## Selecting among crystals with the bcc structure by Fermi velocity

Calculations with revPBE in GPAW are used to find, among 14 crystals with the bcc structure, one whose Fermi velocity is 7.503 ×10⁵ m/s within 0.400 ×10⁵ m/s. Candidates are taken one at a time.

Previous calculations give the volume per atom for each of the candidates. These values are set out in the table that follows.

```
candidate  volume per atom (Å³)
Co                        11.39
Pt                        15.99
Ru                        14.37
Mn                        11.20
Au                        18.67
Nb                        18.31
V                         13.77
Mo                        15.91
Sb                        27.39
Al                        17.16
W                         16.25
Fe                        11.69
Ta                        18.56
Ti                        17.58
```

Previous work on crystals with the bcc structure shows that a larger volume per atom usually goes with a higher Fermi velocity. Within crystals with the bcc structure, this serves as a guide when choosing which candidate to calculate. The first candidate is Mn, with a Fermi velocity of 2.523 ×10⁵ m/s. Too low, so the search moves to a larger volume per atom. Mo, at 15.91 Å³, yields 7.614 ×10⁵ m/s. The search therefore ends here, after two runs, with this crystal as the answer.